## Finding the strain along [0001] under uniaxial stress at which GaInN2 (R3m) reaches a target volume per atom

We sought the strain along [0001] under uniaxial stress at which the volume per atom of GaInN2 (R3m) reaches 13.36 Å³, within 0.01 Å³, using PBEsol calculations in VASP 6.6.1. Runs can be carried out only at -1, -0.5, 0, +0.5 and +1 %, with no intermediate settings.

A first calculation at 0 % gives a value of 13.40 Å³. So far the value is too high. It is known that stretching a crystal usually gives it more volume, and the search therefore continues with -1 %, for which we obtain 13.34 Å³. From a straight line through the last two points, the target should lie at roughly -0.67 %. The run at -0.5 %, the nearest setting available, yields 13.37 Å³. This agrees with the target of 13.36 Å³ within the tolerance, and the search therefore ends here.